Tuning the mean nearest-neighbour distance of MnTe (NiAs type) by biaxial strain in the (11-20) plane

I sought the biaxial strain in the (11-20) plane at which the mean nearest-neighbour distance of MnTe (NiAs type) comes to 2.7803 Å with a tolerance of 0.0010 Å, running PBEsol calculations in GPAW 26.7.0 at several settings. The available data are limited to the settings 0, +1, +2 and +3 %.

At 0 %, the starting point, the result is 2.7659 Å. The value so far is too low. Since stretching a crystal usually moves its atoms apart, I move to +1 %, which gives 2.7734 Å. From the last two runs, a linear estimate puts the target at roughly +1.9 %. At +2 %, the nearest available setting, the result is 2.7806 Å. The result falls within the tolerance, and three runs were enough to reach it.

The table below lists all the runs described above, in the order in which I made them.

\begin{tabular}{lr}
\hline
strain (\%) & mean nearest-neighbour distance (Å) \\
\hline
0 & 2.7659 \\
1 & 2.7734 \\
2 & 2.7806 \\
\hline
\end{tabular}